The goal is a crystal with an ionisation energy of 5.2 eV, within 0.1 eV, from among 8 films with (100) faces. Each candidate is computed separately using HSEsol in VASP. Relaxation of the structures was done separately, with PBE, before the present calculations.

For each candidate, the band gap is already available from previous calculations.

| candidate | crystal structure | film | band gap (eV) |
|---|---|---|---|
| LiAgF2(100) | Pmn2_1 | 9.4 Å | 2.8 |
| HfTiO4(100) | P-42_1m | 9.5 Å | 4.5 |
| AuPS4(100) | I-4 | 16.4 Å | 0.9 |
| Na2ZnHgSb2(100) | – | 9 Å, Hg at the surface | 0.2 |
| Ga4InAs5(100) | Imm2 | 4.1 Å | 2.2 |
| GaInSbAs(100) | Pmm2 | 10.9 Å | 1.0 |
| SiGeO4(100) | Cmmm | 15.3 Å | 4.3 |
| Al2SbAs(100) | P-4m2 | 14.8 Å | 1.1 |

Previous results for films with (100) faces relate the two properties. Those with a larger band gap mostly have a higher ionisation energy, and this directs the choice.

The search starts with LiAgF2(100), which gives 7.4 eV. The result exceeds the target. The next candidate should have a smaller band gap, and AuPS4(100), at 0.9 eV, is chosen. It yields 6.4 eV. This is too high, so a crystal with a smaller band gap is next: Na2ZnHgSb2(100), with 0.2 eV. It gives 3.7 eV. The search yields no result. By the rule of the search and the values obtained so far, the required band gap is between 0.2 eV and 0.9 eV. The candidates not yet tried all fall outside this range. The closest value, 6.4 eV, belongs to AuPS4(100).